## Target band gap among crystals of 5 elements

The search covers 9 crystals of 5 elements, with a target band gap of 2.964 eV and a tolerance of 0.100 eV. The band gap of one candidate at a time is calculated with r2SCAN in GPAW. Each candidate is listed below with its mean atomic mass, which is already known.

| candidate | structure | mean atomic mass (u) |
|---|---|---|
| CuAgHgPbS4 | I-4 | 88 |
| MgZnCd3Te4Se | C222 | 102 |
| ZnCdHg3Te4Se | Cm | 137 |
| K3Ta2NbB2O12 | Amm2 | 39 |
| BaSrZrPbO6 | F-43m | 62 |
| Ba2Sr2Zr3HfO12 | P-1 | 55 |
| ZnCuAgSnTe4 | Aem2 | 108 |
| Cd2HgTeSeS | C2 | 111 |
| Cs2AgBiI2Br4 | I4/mmm | 116 |

Among crystals of 5 elements, those with a higher mean atomic mass have mostly had a smaller band gap in earlier results, and the search uses this as a guide. The first candidate is MgZnCd3Te4Se, with a calculated band gap of 1.444 eV. Since the value falls short of the target, a crystal with a lower mean atomic mass is chosen next. This is BaSrZrPbO6, at 62 u, which gives 3.049 eV. This crystal therefore meets the criterion, and the search stops after two runs.